Matching a target basal-plane lattice thermal conductivity at 300 K within crystals of three elements

Using PET-MAD-S 1.6 in UPET, candidates among 13 crystals of three elements are calculated one by one until one has a basal-plane lattice thermal conductivity at 300 K within 2.00 W/(m K) of 19.51 W/(m K). Given data: the transverse speed of sound of every candidate, taken from earlier calculations.

| candidate | structure | transverse speed of sound (km/s) |
|---|---|---|
| AlGa2As3 | I-4m2 | 2.9 |
| Zn5Cd2S7 | R3m | 2.4 |
| AlInP2 | R3m | 3.1 |
| Al2HgTe4 | I-4 | 1.8 |
| Al2GaAs3 | I-4m2 | 3.1 |
| Si3Ge4Pb | R3m | 2.7 |
| Zn5Cd2Se7 | R3m | 2.1 |
| HfGe5N8 | R-3m | 4.5 |
| AlGa2N3 | I-4m2 | 4.7 |
| Sc3AlN4 | R-3m | 6.2 |
| Sc2InN3 | P-3m1 | 4.7 |
| InCuO2 | R-3m | 2.4 |
| Si3Ge3N8 | R-3m | 6.3 |

Among crystals of three elements, a higher transverse speed of sound has mostly gone with a higher basal-plane lattice thermal conductivity at 300 K in earlier results, so the search uses this as a guide. Candidate one, Al2HgTe4, has a basal-plane lattice thermal conductivity at 300 K of 2.02 W/(m K). Since the value is too low, the search moves to a higher transverse speed of sound. The choice is Si3Ge4Pb (2.7 km/s), which gives 20.23 W/(m K). That matches the target of 19.51 W/(m K), and the search stops after two runs.